## Locating the biaxial strain in the (0001) plane at which Al2Ga3InAs6 (P31m) reaches a target band gap

Target: a band gap of 0.397 eV for Al2Ga3InAs6 (P31m), within 0.010 eV. Variable: biaxial strain in the (0001) plane. Method: PBE+D3(BJ) in VASP 6.6.1. The calculations use structures relaxed earlier with PBEsol. The available settings are limited to -0.8, 0, +0.8 and +1.6 %.

At 0 % the result is 0.481 eV. The result exceeds the target, but one point does not fix the direction. Second run at +0.8 %: 0.399 eV. The target was 0.397 eV. This result is within tolerance, and the search stops here.